Lattice parameter a of AlCu2Ag (R-3m) as a function of pressure

The task is to locate the pressure for which the lattice parameter a of AlCu2Ag (R-3m) equals 4.210 Å, with a tolerance of 0.007 Å. All runs use PBE in Quantum ESPRESSO. Calculations are available only at 0, 4, 8 and 16 GPa, so the question can be answered only for these settings.

For the first run, at 0 GPa, the value obtained is 4.295 Å. As the result is too high and pressure usually shortens the lattice parameters, the search moves to 4 GPa. That run gives 4.253 Å. From a straight line through the latest two points, the target is expected at about 8.1 GPa. The next run therefore uses 8 GPa, the closest available setting, and yields 4.215 Å. Since the target of 4.210 Å is met within the tolerance, the search stops here.